## Mean nearest-neighbour distance of TiNb2MoN4 (P-3m1) as a function of biaxial strain in the (0001) plane

For TiNb2MoN4 (P-3m1), the biaxial strain in the (0001) plane is sought at which the mean nearest-neighbour distance equals 2.1660 Å, with a tolerance of 0.0006 Å. The values are obtained from calculations with PBEsol in Quantum ESPRESSO. Results can be obtained at -1.5, -1, -0.5 and 0 %, and at no other settings.

The search begins at 0 %, where the result is 2.1745 Å.

It is known that stretching a crystal usually moves its atoms apart. As the value at this stage is too high, the search proceeds to −0.5 %, which gives 2.1704 Å.

A linear estimate based on the last two results places the target near −1.04 %. The run is therefore made at −1 %, the closest available setting, and yields 2.1661 Å.

With this result the target of 2.1660 Å is met within the tolerance, and the search is complete.